To find the biaxial strain in the (001) plane at which the mean nearest-neighbour distance of WMoSi2Ge2 (Amm2) comes to 2.6442 Å within 0.0009 Å, we ran PBE calculations in the unnamed code. Calculations could be set up at 0, +1, +2 and +3 % and at no other settings.

A first run was made at +2 % and gave 2.6343 Å.

Too low. With only one point the direction was unclear, so we ran a second calculation at +3 %, which gave 2.6251 Å.

The last two runs, joined by a straight line, pointed to about +0.9 %. The next run was at +1 %, the nearest available setting, and gave 2.6441 Å.

It lay within the tolerance, and the search stopped there.